Goal: a film height of 4.74 Å for Al2SeS (single layer), within 0.01 Å, by choice of biaxial strain in its plane. The runs are done with PBEsol in GPAW 26.7.0. The calculations can be set up for the following settings and no others: 0, +1, +2 and +3 %.

A first run at 0 % returns 4.84 Å.

The first result, taken at an end of the range, was too high. This leaves only one direction open. Running with +2 % gives 4.77 Å.

The last two runs define a line that meets the target near +2.9 %. Running at +3 %, the nearest setting, gives 4.73 Å.

This falls within the tolerance. The search is complete after three runs.

The table gives each of these runs in the order in which they were carried out.

```
strain (%),height (Å)
0,4.84
2,4.77
3,4.73
```